To find the biaxial strain in the (0001) plane at which the in-plane stress of Co5Cu (P-3m1) is 2.913 GPa, within 0.600 GPa, I ran a series of calculations with MEAM in LAMMPS. Runs are possible only at -1.6, -0.8, +0.8 and +1.6 %, so that is the set of settings to choose from.

At −0.8 %, the first calculation came out at −2.929 GPa. Since the value was too low and more stretching needs more tensile stress, the sensible next step was +1.6 %. It gave 5.071 GPa.

On a straight line through the previous two points the target falls at about +0.95 %. Taking the nearest setting, +0.8 %, gave 2.651 GPa. Since this lies within the tolerance, the search was complete after three runs.